# Search for the pressure that sets the mean nearest-neighbour distance of GaSb (wurtzite)

At what pressure does the mean nearest-neighbour distance of GaSb (wurtzite) reach 2.5983 Å, within 0.0030 Å? Calculations with PBEsol in VASP are used to answer this. The available settings are limited to 0, 1, 2, 3 and 4 GPa.

At 0 GPa, the first run yields 2.6425 Å. Given that pressure usually brings the atoms closer together and that the present value is too high, the next run uses 1 GPa. Its result is 2.6262 Å. A straight line through the two latest runs meets the target at roughly 2.7 GPa. The next run is therefore at 3 GPa, the nearest available setting, giving 2.5981 Å. With this result inside the tolerance, the search is complete after three runs.